Goal: find the strain along [111] under uniaxial stress at which the mean nearest-neighbour distance of Cu (fcc) reaches 2.535 Å, within 0.001 Å. Calculations with PET-OMat-S in UPET are used to answer this. We can run at 0, +1, +2 and +3 %, with nothing in between.

Run 1, at 0 %, comes out at 2.554 Å.

With the starting run at the edge of the range and its value too high, all remaining candidates lie on one side. Result for +1 %: 2.548 Å.

The target should fall at about +3.2 %, going by a straight line through the last two runs. +3 % is the nearest available choice and gives 2.536 Å.

Close enough to 2.535 Å. Done after three runs.